Selecting a crystal by minimum direct gap from among crystals of space group Pn-3m

The aim is to find, among 9 crystals of space group Pn-3m, one with a minimum direct gap of 1.190 eV within 0.100 eV. Candidates are calculated one by one using PBEsol in SIESTA 5.4.2. The mean nearest-neighbour distance of each candidate is known from earlier calculations and is listed below.

```
candidate  mean nearest-neighbour distance (Å)
Mg3P2                                    2.617
Na2O                                     2.162
Au2S                                     2.277
Ag2S                                     2.304
Mg3Sb2                                   2.871
Li2O                                     1.803
Ag2Se                                    2.457
Cu2Se                                    2.255
SiC2N4                                   1.295
```

In earlier results for crystals of space group Pn-3m, crystals whose mean nearest-neighbour distance is larger mostly have a minimum direct gap that is smaller. This trend steers the search. First, SiC2N4 is calculated, giving 3.982 eV. Too high. The next choice is Ag2Se, whose mean nearest-neighbour distance of 2.457 Å is larger, and it yields 1.506 eV. Drawing a straight line through the two most recent results points to a mean nearest-neighbour distance near 2.605 Å. We therefore try Mg3P2 (2.617 Å) and obtain 1.155 eV. With this result inside the tolerance, the crystal sought has been found.